## Searching crystals of two elements for a wanted elastic constant C13

This search goes through 9 crystals of two elements to find an elastic constant C13 of 30.3 GPa, within 5.0 GPa. We calculate the elastic constant C13 with PET-OMat-S in UPET 0.3.1 for one crystal at a time.

For each candidate, the volume per atom is already known from earlier calculations:

\begin{tabular}{lrr}
\hline
candidate & structure & volume per atom (Å³) \\
\hline
Si7C & P-4m2 & 17.566 \\
Ta2Al3 & P4/m & 16.481 \\
Cd7Ge & P4/mmm & 22.628 \\
Ta7Ni6 & R-3m & 14.498 \\
PdRu & P4/mmm & 14.428 \\
Lu5Sn3 & P6\_3/mcm & 26.538 \\
Co7Ir & P-6m2 & 11.509 \\
Ge3Pb & P6\_3mc & 28.662 \\
MnCo2 & I4/mcm & 11.145 \\
\hline
\end{tabular}

Among crystals of two elements, a larger volume per atom mostly goes with a lower elastic constant C13, as earlier results show. The search uses this to choose its candidates.

We begin with Cd7Ge and obtain 37.6 GPa.

Too high, so we pick a crystal with a larger volume per atom, namely Lu5Sn3 at 26.538 Å³. It yields 33.8 GPa.

That matches the target of 30.3 GPa, and the search stops after two runs.